This brief looks for the share of Sb replaced by P at which ZnSnSb2 (I-42d) has a band gap of 1.24 eV, to within 0.06 eV. The calculations use r2SCAN and are run with VASP 6.6.1. For reference, the available settings are 0, 25, 50, 87.5 and 100 %, and no others.

The search starts at 25 %, with a result of 0.25 eV. The first value falls short of the target. A second run at 50 % shows the direction of change and gives 0.53 eV. Continuing in the same direction, the next run is at 87.5 %, with a result of 0.72 eV.

That was a step in the right direction, though too short. At 100 %, further along, the result is 1.27 eV. The result meets the target within the tolerance, which ends the search after four runs. The exact target of 1.24 eV would lie at about 99.3 %, by interpolation between the runs.